**Among crystals that contain nickel: which crystal has the longitudinal speed of sound we need**

Our candidates are 9 crystals that contain nickel. The goal is a longitudinal speed of sound of 5.374 km/s, within 0.060 km/s. Each calculation uses PET-OMat-S in UPET 0.3.1 and covers one crystal.

We already know the volume per atom of each candidate from earlier calculations:

```
candidate    structure  volume per atom (Å³)
NiIr             P-3m1                12.986
CoNi2             C2/m                10.784
Fe3Ni4Pt          Pmmm                11.889
CoNiCu2           P4mm                11.296
Zn3GaNi3As        Amm2                13.238
LaZnCo2Ni2        Ama2                14.946
CoNiB             Ima2                 8.677
NiAuS2            R-3m                17.746
La2Ni4SiGe3       Amm2                17.231
```

To choose, we use what earlier results show for crystals that contain nickel. Those with a larger volume per atom mostly have a lower longitudinal speed of sound. First up is Zn3GaNi3As, with a longitudinal speed of sound of 4.360 km/s. We are below the target. So we look for a smaller volume per atom. CoNiB, at 8.677 Å³, gives 6.955 km/s. A linear estimate through the last two points gives a volume per atom of about 11.456 Å³. Among the remaining crystals, CoNiCu2 is nearest (11.296 Å³). We get 5.367 km/s. The search is over after three runs: this crystal is the one we were looking for.